Finding a given refractive index among crystals that contain antimony

The target is a refractive index of 3.3, within 0.1. The candidates are 10 crystals that contain antimony. They are calculated one after the other with PBEsol in VASP.

For each candidate, the band gap is known from earlier calculations. The table shows these values.

```
candidate     structure  band gap (eV)
BSb         zinc blende            0.7
Tl3SbO3             R3m            1.1
LaZn2SbO6           R-3            2.7
BSbO4               I-4            2.6
LaMg2SbO6           R-3            3.4
KSbO3               R-3            2.8
KSbF6             Fm-3m            5.4
SnSbClO2           Cmcm            1.4
Ta2NbSbO10           Pm            1.8
K2Al2Sb2O7        P-3m1            3.4
```

For crystals that contain antimony, band gap and refractive index mostly move in opposite directions in earlier results. A larger band gap thus points to a lower refractive index. This rule is limited to crystals that contain antimony.

The search begins with BSbO4. The result is 1.9.

The value falls short. A smaller band gap should help, so BSb (0.7 eV) is next. It gives 3.4.

This crystal meets the target. No further candidates are needed.